Out of 14 crystals that contain aluminium, which one has a band gap of 1.6 eV, within 0.1 eV? We calculate band gap one candidate at a time with PBE+D3(BJ) in CP2K 2026.2. From earlier calculations we already know the formation energy for every candidate. The table lists them.

| candidate | structure | formation energy (eV/atom) |
|---|---|---|
| MgAl2 | Cmcm | 0.0568 |
| Al2BiAs | P3m1 | -0.0564 |
| AlGa3P4 | R3m | -0.4945 |
| AlIn4Sb3As2 | Cm | -0.1153 |
| MgAlSe2I | P2/m | -0.7155 |
| Al3Sn | I4/mmm | 0.1845 |
| AlB5P3N3 | C2 | -0.3551 |
| AlGaO3 | R-3 | -2.4579 |
| Al2GaAsP2 | I-4m2 | -0.4957 |
| AlBAsN | R3m | -0.6021 |
| Al4Ga2Tl6Se9S3 | Cm | -0.3806 |
| Al3Ga3Sb3AsP2 | P31m | -0.2359 |
| AlB7P8 | Imm2 | 0.1576 |
| AlB2N3 | Amm2 | -0.7048 |

In crystals that contain aluminium, the trend from earlier results is that the band gap is mostly smaller where the formation energy is higher. We'll let that guide the choice.

First up is AlB2N3: 2.4 eV.

Since the result is above the target, we pick Al3Ga3Sb3AsP2 with its higher formation energy of -0.2359 eV/atom. That gives 0.2 eV.

A straight line through the last two results puts the target at a formation energy of about -0.5343 eV/atom. The closest remaining candidate is Al2GaAsP2, at -0.4957 eV/atom, and it gives 1.6 eV.

That matches the target of 1.6 eV within the tolerance, so this crystal is the one we wanted.